The task is to locate the biaxial strain in the (110) plane at which Ba2ZrPbO6 (P4/mmm) reaches a strain normal to the plane of 0.42 %, with a tolerance of 0.05 %. Calculations were done with vdW-DF-C09 in SIESTA. Only the following settings can be checked: -1, -0.5, +0.5 and +1 %.

The first run, at -1 %, gives 0.52 %.
So far the value is too high, and a crystal that is stretched in a plane usually gets thinner across it. On that basis -0.5 % is next. Outcome: 0.25 %.
Since the results for -1 % and -0.5 % enclose the target of 0.42 % and both lie outside the tolerance, no available setting works. Of the two, -1 % is closer, giving 0.52 %. A straight line between them meets the target near -0.81 %.